**Strain along [100] under uniaxial stress as a handle on the mean nearest-neighbour distance of ZrNbCN (P4/mmm)**

Which strain along [100] under uniaxial stress gives ZrNbCN (P4/mmm) a mean nearest-neighbour distance of 2.2276 Å, within 0.0005 Å? Calculations with LDA in VASP will tell us. Before guessing, remember that the setting can only be -1.5, -1, -0.5 and 0 %, because those are the runs we are able to do.

Our first run is at 0 %, and it returns 2.2335 Å. We are too high at this point. The physics helps here: stretching a crystal usually moves its atoms apart. So we move to -0.5 %, and that gives 2.2303 Å. Put a straight line through the last two results and it crosses the target around -0.92 %. The closest setting on offer is -1 %, which gives 2.2273 Å. That is within the tolerance, so we stop.